Objective: find the biaxial strain in the plane normal to [001] at which the minimum direct gap of BaTiO3 (cubic perovskite) reaches 1.81 eV within 0.01 eV. Each run is an LDA calculation in the unnamed code. Runs are available only at the following settings: 0, +0.6, +1.2, +1.8 and +2.4 %.

Starting at 0 %, the result is 1.87 eV. First run: boundary setting, value too high. Consequently only one direction is open. The next run, with +0.6 %, returns 1.84 eV. From a linear estimate the target lies at about +1.20 %. At +1.2 %, the nearest available setting, the value is 1.82 eV. The search is terminated: the tolerance is satisfied after three runs.